## Finding the pressure that gives Bi (P4/nmm) a chosen lattice parameter c

At what pressure does Bi (P4/nmm) reach a lattice parameter c of 3.260 Å, to within 0.001 Å? Calculations with optB88-vdW in VASP answer this. We can run calculations at 0, 0.5, 1, 1.5 and 2 GPa and at no other settings.

We start at 2 GPa, which gives 3.238 Å. As pressure usually shortens the lattice parameters, and the result so far is too low, 1.5 GPa is tried next. It yields 3.245 Å.

The linear estimate based on the last two results is about 0.43 GPa, so the next run is at 0.5 GPa, the nearest available setting. It gives 3.260 Å. This meets the target of 3.260 Å within the tolerance, so no further runs are needed.